Among 11 films that contain aluminium, I'm looking for one whose ionisation energy comes to 5.15 eV, within 0.07 eV. Method: r2SCAN in GPAW 26.7.0, one candidate per run. From earlier calculations, the band gap of each candidate is already known:

| candidate | crystal structure | film | band gap (eV) |
|---|---|---|---|
| AlIn2As2P(010) | Imm2 | 18.7 Å | 1.3 |
| AlIn2SbP2(010) | Imm2 | 10.7 Å | 0.7 |
| Al2B3As5(100) | C2 | 16.5 Å | 1.1 |
| GaAlAs2(11-20) | R3m | 10.1 Å | 1.1 |
| AlGa2As3(010) | Imm2 | 12.1 Å | 1.3 |
| Al2O3(100) | C2/m | 11.5 Å | 5.3 |
| AlGaBAs3(11-20) | P3m1 | 7.7 Å | 1.1 |
| AlIn2SbAs2(11-20) | P3m1 | 8.6 Å | 1.2 |
| LuScAlN3(010) | Imm2 | 9.0 Å | 1.0 |
| Al2AsN(010) | Cm | 7.1 Å | 0.9 |
| NaAlGe(100) | P4/nmm | 12.4 Å | 0.2 |

For films that contain aluminium, previous results show the ionisation energy is mostly higher where the band gap is larger. We use this to pick the next candidate.

First candidate: Al2B3As5(100). Its ionisation energy comes out at 4.80 eV. That's too low, so next is a crystal with a larger band gap: AlIn2As2P(010), at 1.3 eV. It gives 5.21 eV. This result fits, so this crystal is the answer and the search ends.